We determine the thickness of a film with (100) faces for which the surface energy of HfTiN2 (P4/nmm) comes to 2.489 J/m², within 0.010 J/m², by a sequence of calculations with PBE in VASP. At settings other than 4.7, 6.3, 7.8 and 9.4 Å, no runs could be done.

A first run is made at 7.8 Å. It gives 2.588 J/m². The result exceeds the target, and one run alone does not show which way the setting should change. A second run at 4.7 Å gives 2.698 J/m². The change moved the result away from the target, so the setting is taken to the other side, to 9.4 Å. This gives 2.494 J/m². The result therefore agrees with the target of 2.489 J/m² within the tolerance, and no further run is needed.